The task here is to pick out, from 14 crystals of space group Cc, one with a band gap of 0.49 eV to within 0.10 eV. The band gap is calculated one crystal after another, using r2SCAN in VASP. The geometries used here were relaxed with PBEsol first. The mean atomic mass is already known for each candidate:

```
candidate    mean atomic mass (u)
GaCuTeSe                    84.96
Si3Ge3N8                    29.59
RbCdH2I3O                   74.57
Li3TaTe2Se2                 76.86
Ge2SiN4                     32.77
Mg2SiGeO6                   24.53
YSbSe3                      89.52
In3AsP2                     80.22
HfSi2N4                     41.53
SiGeP2O                     35.73
RbZnH2I3O                   68.70
SiGe                        50.36
Zn4SiS6                     43.81
GaCuSeS                     61.08
```

The choice leans on earlier results for crystals of space group Cc, where a higher mean atomic mass has mostly meant a smaller band gap. Candidate 1 is SiGe, with a band gap of 0.74 eV. That's too high, so next is a crystal with a higher mean atomic mass: GaCuSeS, at 61.08 u. It gives 0.84 eV. Against the rule of thumb, GaCuSeS moved away from the target. Mean atomic mass is a guide, not the whole story. To bring the value down, RbZnH2I3O is next, as its mean atomic mass is higher (68.70 u). The result is 3.44 eV. With RbZnH2I3O, the result moved off target despite its mean atomic mass. The search goes on. To bring the value down, the search moved to a higher mean atomic mass: GaCuTeSe, with 84.96 u, gave 0.66 eV. A linear estimate from the two most recent results suggests a mean atomic mass of approximately 85.95 u. The nearest remaining candidate is YSbSe3, with 89.52 u, which yields 0.46 eV. That matches the target of 0.49 eV, and the search is done after five runs.